# Searching among crystals of four elements for a set value of elastic constant C12

We look for a crystal among 13 crystals of four elements whose elastic constant C12 is 52 GPa, to within 5 GPa. Each candidate is calculated in turn, using PET-OMAD-S+D3(BJ) in UPET 0.3.1. Earlier calculations provide one mean nearest-neighbour distance per candidate. The table lists these values.

```json
[
  {"candidate": "Sb2TeSeS (R3m)", "mean nearest-neighbour distance (Å)": 2.791},
  {"candidate": "LiAlSi2N4 (I-4)", "mean nearest-neighbour distance (Å)": 1.788},
  {"candidate": "Li2BiSbO6 (R3)", "mean nearest-neighbour distance (Å)": 2.021},
  {"candidate": "YSc2InN4 (P4mm)", "mean nearest-neighbour distance (Å)": 2.207},
  {"candidate": "AlGaIn4N6 (P3m1)", "mean nearest-neighbour distance (Å)": 2.021},
  {"candidate": "MgZn2SeS2 (I-4m2)", "mean nearest-neighbour distance (Å)": 2.350},
  {"candidate": "Y2Al2In3N7 (R3m)", "mean nearest-neighbour distance (Å)": 2.244},
  {"candidate": "Sc2AlIn2N5 (R3m)", "mean nearest-neighbour distance (Å)": 2.189},
  {"candidate": "Al2BSb2As (I-4m2)", "mean nearest-neighbour distance (Å)": 2.378},
  {"candidate": "BiSbTe2Se (R3m)", "mean nearest-neighbour distance (Å)": 2.980},
  {"candidate": "YAl2GaN4 (P-42m)", "mean nearest-neighbour distance (Å)": 1.958},
  {"candidate": "Al2BSbAs2 (I-4m2)", "mean nearest-neighbour distance (Å)": 2.330},
  {"candidate": "Y3Sc2InN6 (P-3m1)", "mean nearest-neighbour distance (Å)": 2.310}
]
```

For crystals of four elements, earlier results link the mean nearest-neighbour distance and the elastic constant C12. Where the mean nearest-neighbour distance is larger, the elastic constant C12 is mostly lower. This guides the selection.

The calculation for Y3Sc2InN6 comes first. It yields 103 GPa. The result exceeds the target. So we choose Sb2TeSeS, whose mean nearest-neighbour distance is larger at 2.791 Å. Its result is 19 GPa. The result falls short of the target. So we choose Al2BSb2As, whose mean nearest-neighbour distance is smaller at 2.378 Å. Its result is 33 GPa. This is too low. A crystal with a smaller mean nearest-neighbour distance is next: Al2BSbAs2, with 2.330 Å. It gives 52 GPa. This crystal meets the requirement. The search ends after four runs.